I wanted to find the biaxial strain in the (001) plane at which ZrO2 (P4_2/mnm) has a density of 5.309 g/cm³ (tolerance 0.010 g/cm³), so I ran GPAW with PBEsol at several settings. Any run I do has to be at one of 0, +1.2, +2.4 and +3.6 %, as no other settings are possible.

Starting at 0 %, I got a value of 5.399 g/cm³.
The value so far was too high. Since stretching a crystal usually lowers its density, I knew which side to go to, and the next run at +2.4 % gave 5.222 g/cm³.
A straight line through the last two runs reaches the target at about +1.2 %. The nearest setting I could use was +1.2 %, and it gave 5.311 g/cm³.
This meets the target of 5.309 g/cm³ within the tolerance, and I ended the search after three runs.

For reference, this table lists every run from above in the order it was made.

```
strain (%),density (g/cm³)
0,5.399
2.4,5.222
1.2,5.311
```